Which of the films with (11-20) faces has the density of states near the Fermi level we want?

Calculations with PBE in Quantum ESPRESSO are made one candidate at a time, to find which of 14 films with (11-20) faces has a density of states near the Fermi level of 0.480 states/eV per atom, within 0.020 states/eV per atom. Each candidate's mean nearest-neighbour distance has been calculated before, and the values are listed below.

| candidate | crystal structure | film | mean nearest-neighbour distance (Å) |
|---|---|---|---|
| ZrTiCS(11-20) | R3m | 5.0 Å | 2.25 |
| Ta3Nb2N5(11-20) | – | 7 Å, Nb at the surface | 2.15 |
| CuPt(11-20) | WC type | 6.8 Å | 2.57 |
| Nb4CS2N(11-20) | P-3m1 | 6.6 Å | 2.22 |
| TaNbC2(11-20) | R-3m | 7.9 Å | 2.15 |
| ZrHf(11-20) | WC type | 4.8 Å | 2.97 |
| LaCuAg(11-20) | P-6m2 | 9.2 Å | 2.80 |
| MoC(11-20) | WC type | 8.8 Å | 2.13 |
| TiNbCN(11-20) | R3m | 6.2 Å | 2.05 |
| AlWN2(11-20) | P3m1 | 9.0 Å | 1.89 |
| ZrTaCN(11-20) | R3m | 8.0 Å | 2.14 |
| NbP(11-20) | WC type | 10.0 Å | 2.50 |
| In4AuIr(11-20) | R-3m | 4.6 Å | 2.73 |
| YGa2(11-20) | – | 13 Å, Ga at the surface | 2.71 |

Among films with (11-20) faces, a larger mean nearest-neighbour distance has mostly gone together with a higher density of states near the Fermi level in earlier results, and that pattern guides the search. Starting with Ta3Nb2N5(11-20), the calculation gives 0.532 states/eV per atom. Since the value is above the target, TiNbCN(11-20) follows, its mean nearest-neighbour distance of 2.05 Å being smaller. It returns 0.450 states/eV per atom. A linear estimate aims at a mean nearest-neighbour distance of about 2.09 Å, and MoC(11-20), at 2.13 Å, is the nearest candidate remaining. It gives 0.466 states/eV per atom. This is the crystal the search was looking for, found after three runs.